**Searching crystals of space group P3m1 for a target minimum optical phonon frequency**

We sought to identify which of 10 crystals of space group P3m1 has a minimum optical phonon frequency of 75.0 cm⁻¹, to within 2.0 cm⁻¹, by calculating the minimum optical phonon frequency of one candidate at a time with PBE in the unnamed plane-wave code. The mean atomic mass, which is already known for every candidate, is listed below.

| candidate | mean atomic mass (u) |
|---|---|
| Zn3Te2Se | 88.4 |
| AlGa2Sb3 | 88.6 |
| LiYTeSe | 75.6 |
| GeSn2Te2Se | 107.4 |
| ZrCdSeC | 73.7 |
| GaInSbP | 84.3 |
| ScAlP2 | 33.5 |
| Zn2Hg2SeS3 | 88.4 |
| WMoN2 | 77.0 |
| In2BSb2P | 85.8 |

Among crystals of space group P3m1, earlier results show that a higher mean atomic mass generally goes with a lower minimum optical phonon frequency. This trend guided the choice of candidates.

AlGa2Sb3 was calculated first, with a minimum optical phonon frequency of 29.0 cm⁻¹.

The result lies below the target. The next candidate, ZrCdSeC, has a lower mean atomic mass (73.7 u) and gave 72.4 cm⁻¹.

To raise the value, a candidate with a lower mean atomic mass was selected. ScAlP2, with 33.5 u, gave 74.8 cm⁻¹.

As the value lies within the tolerance, this is the crystal sought, found after three runs.